Crystals that contain silicon screened by minimum direct gap

Our candidates are 8 crystals that contain silicon. The goal is a minimum direct gap of 0.8 eV, within 0.1 eV. Each calculation uses vdW-DF3-opt2 in Quantum ESPRESSO 7.5 and covers one crystal. First, the formation energy of every candidate. Earlier calculations give these values:

```
candidate              formation energy (eV/atom)
ZrSi5N8 (I-4)                             -1.1244
HfSi5N8 (I-4)                             -1.1495
Si5SnN8 (I-4)                             -0.8812
ZnSiSbP (I2_12_12_1)                      -0.0602
Si5Sn (I-4m2)                              0.0961
Si5GeN8 (I-4)                             -0.9907
HfSiC2 (Pmc2_1)                           -0.1903
ZnSiSbAs (I2_12_12_1)                     -0.0256
```

We can lean on earlier results for crystals that contain silicon. In those, crystals with a higher formation energy mostly had a smaller minimum direct gap. The choice follows this trend. The first candidate is ZnSiSbAs. Its minimum direct gap comes out as 0.3 eV. That is too low. So next we pick a crystal with a lower formation energy: HfSiC2, at -0.1903 eV/atom. It gives 0.4 eV. A linear estimate through the last two points gives a formation energy of about -0.8491 eV/atom. Among the remaining crystals, Si5SnN8 is nearest (-0.8812 eV/atom). We get 3.3 eV. After three runs, the search stops here without a match. The results so far, read together with the rule that guided the search, put the wanted formation energy between -0.8812 eV/atom and -0.1903 eV/atom. None of the untried candidates falls in that range. The closest result was for HfSiC2, at 0.4 eV.